You wanted to know at which strain along [110] under uniaxial stress AlAgPtRu2 (I4mm) has a density of 12.123 g/cm³, to within 0.008 g/cm³. I ran WC in SIESTA 5.4.2 at several settings to find out. For the setting itself, the options are limited to 0, +1.5, +3 and +4.5 %.

I started at 0 %, which gave 12.164 g/cm³.

With the current value too high, and given that stretching a crystal usually lowers its density, the sensible next step was +1.5 %. It produced 12.119 g/cm³.

That was close enough, so the search ended after two runs.

Exactly 12.123 g/cm³ should lie at about +1.37 %, interpolating between the runs.